The question is at which biaxial strain in the (0001) plane the mean nearest-neighbour distance of Al2CS (R3m) reaches 2.018 Å, within 0.001 Å, and PBEsol calculations in CP2K 2026.2 are used to find it. The choice is restricted to -3.6, -2.4, -1.2 and 0 %, since those are the only settings at which runs can be made.

Starting at 0 %, the calculation yields 2.037 Å.

The value so far is too high, and since stretching a crystal usually moves its atoms apart, the next setting to try is −1.2 %, which gives 2.028 Å.

Following a linear estimate based on the last two runs, the target lies near −2.5 %. The nearest available choice, −2.4 %, gives 2.018 Å.

That is within the tolerance of the target, so the search stops here.